At what pressure is the lattice parameter b of PdAsSe (Immm) 5.3504 Å, to within 0.0090 Å? We find out with PBE+D3(BJ) calculations in VASP 6.6.1. Runs are possible only at 0, 5, 10 and 20 GPa.

The first try uses 10 GPa and yields 5.3227 Å. The current result is too low. It is known that pressure usually shortens the lattice parameters. This points to 5 GPa, which gives 5.3687 Å. The target, 5.3504 Å, falls between two neighbouring settings, 5 GPa and 10 GPa. Neither result lies within the tolerance, so no setting fits. 5 GPa comes nearest with 5.3687 Å. By linear interpolation, the target corresponds to about 7.0 GPa.